Among 12 crystals of space group C2/m that contain palladium, we look for a Fermi velocity of 2.39 ×10⁵ m/s, with a tolerance of 0.20 ×10⁵ m/s. The Fermi velocity is calculated with PBE in the unnamed plane-wave code, one crystal after another.

The volume per atom of each candidate is known from previous calculations and is given in the table.

| candidate | volume per atom (Å³) |
|---|---|
| Mg2PdPt | 16.6 |
| CuAgPd2 | 15.1 |
| AgAuPd2 | 16.5 |
| In2PdPt | 18.8 |
| MnPd | 15.3 |
| NiPd | 13.3 |
| AgHgPd2 | 17.3 |
| Hg2PdPt | 18.6 |
| Cd2PdPt | 17.8 |
| FePd | 13.9 |
| CoNi2Pd | 12.2 |
| CoPd | 13.3 |

In earlier results for crystals of space group C2/m that contain palladium, a larger volume per atom usually came with a higher Fermi velocity. The search makes use of this.

The search begins with CoPd. Its calculated Fermi velocity is 2.66 ×10⁵ m/s.

This is too high, so we go to a crystal with a smaller volume per atom: CoNi2Pd, whose volume per atom is 12.2 Å³. It gives 2.56 ×10⁵ m/s.

This crystal meets the target of 2.39 ×10⁵ m/s, so the search stops after two runs.